The aim here is to find the strain along [0001] under uniaxial stress at which SiC (P6_3mc) has a lattice thermal conductivity at 300 K of 325.06 W/(m K), within 4.00 W/(m K). The calculations use PET-MAD-S 1.6 in UPET. We only have calculations at -1.5, 0, +1.5 and +3 %, so those are the settings to choose from.

The first run, at +3 %, gives 301.68 W/(m K). At the end of the range, the first run gave a value that is too low. That leaves settings on one side only. Next is 0 %, which gives 351.50 W/(m K). A straight line through the last two runs reaches the target at about +1.6 %. The nearest available setting is +1.5 %, which gives 326.56 W/(m K). That counts as a match for the target, and the search ends here after three runs.